The question is at what pressure the band gap of Si4GeSnO12 (C2) equals 3.71 eV, give or take 0.01 eV. Each run is a PBEsol calculation in VASP. The choice is limited to 0, 2, 4 and 8 GPa. Settings in between can't be run.

A first run at 0 GPa comes out at 3.66 eV. Too low on the first run, at the edge of the range. Only one direction is left to search. With 4 GPa, the result is 3.74 eV.

A linear estimate from the last two points puts the target near 2.5 GPa. We run the closest available setting, 2 GPa, and get 3.71 eV. Good enough. The search is finished.